# Dependence of the Fermi velocity of Co3Rh (P-6m2) on strain along [0001] under uniaxial stress

Target: a Fermi velocity of 2.59 ×10⁵ m/s ± 0.01 ×10⁵ m/s for Co3Rh (P-6m2). Parameter varied: strain along [0001] under uniaxial stress. Method: LDA, FLEUR. No relaxation was performed at this stage. The structures had already been relaxed with PBEsol. The protocol allows calculations at -1, -0.5, 0, +0.5 and +1 % and at no intermediate or further settings.

The first run is made at +0.5 % and gives 2.56 ×10⁵ m/s. With the result below the target and only one point available, a probe at +1 % follows and yields 2.59 ×10⁵ m/s. The result agrees with the target of 2.59 ×10⁵ m/s to within the tolerance, so the search is complete after two runs.